**The Debye temperature of crystals of space group Cm that contain selenium and a search for a target value**

Among 11 crystals of space group Cm that contain selenium, I look for one with a Debye temperature of 273.25 K, allowing 6.00 K either way. Each candidate is calculated separately with PET-OMat-S in UPET. The table below gives the mean atomic mass of each candidate, which is known in advance.

```
candidate,mean atomic mass (u)
Mg6Te4SeS,64
MgZnCd2Se4,79
Zn4Be2Te3Se3,75
Mg3Zn2Se2S3,46
MgZnCd6Se5S3,78
Zn4Be2TeSe3S2,59
Ba4Y2ScGaSe10,91
Cd6SeS5,76
NbBiSe4,103
ZnCdHg3Te4Se,137
Zn4Be2Te2Se3S,67
```

For crystals of space group Cm that contain selenium, earlier results suggest that the Debye temperature is mostly lower where the mean atomic mass is higher. I let this guide the search. For Cd6SeS5, the first crystal I calculate, the result is 211.88 K. To bring the value up, I go to a crystal with a lower mean atomic mass: Zn4Be2TeSe3S2 (59 u). It gives 316.10 K. Fitting a straight line through the two latest results, I estimate a mean atomic mass of about 66 u. No remaining crystal is closer than Zn4Be2Te2Se3S, with 67 u, which gives 283.57 K. A straight line through the last two results puts the target at a mean atomic mass of about 70 u. Of the crystals left, Zn4Be2Te3Se3 comes nearest, with 75 u, and it gives 271.45 K. This candidate is the one I wanted, found after four runs.